Here 15 crystals of three elements are screened for an elastic constant C11 of 360.0 GPa, with a tolerance of 20.0 GPa, by calculating one candidate after the other with PET-MAD-S 1.6 in UPET 0.3.1. The table below lists the volume per atom for each candidate, taken from earlier calculations.

```
candidate         volume per atom (Å³)
VMo2N3 (R32)                     9.594
HfMo2N3 (P-6m2)                 10.635
Li4CdP2 (R-3m)                  19.180
Na6BiP (P-6m2)                  26.848
Sr2BiH (P4/mmm)                 31.276
ScInTe2 (R-3m)                  30.342
CsLaTe2 (R-3m)                  43.431
HfSi4C5 (I-4)                   11.277
GaBP2 (P-4m2)                   15.583
Sc4GaN5 (I4/m)                  10.984
La2CF (R-3m)                    19.782
Al5AsC3 (P6_3mc)                13.599
AlTlAs2 (P4/mmm)                22.474
Pb5Te2S3 (R-3m)                 29.937
AlGa3P4 (P-4m2)                 20.304
```

For crystals of three elements, earlier results show that the elastic constant C11 is mostly lower where the volume per atom is larger, so the search follows that trend. For the first candidate, ScInTe2, the calculated elastic constant C11 is 67.4 GPa. The value falls short, so the next choice is Sc4GaN5, whose volume per atom of 10.984 Å³ is smaller. Its result is 371.8 GPa. This is the crystal we were looking for, so the search stops here.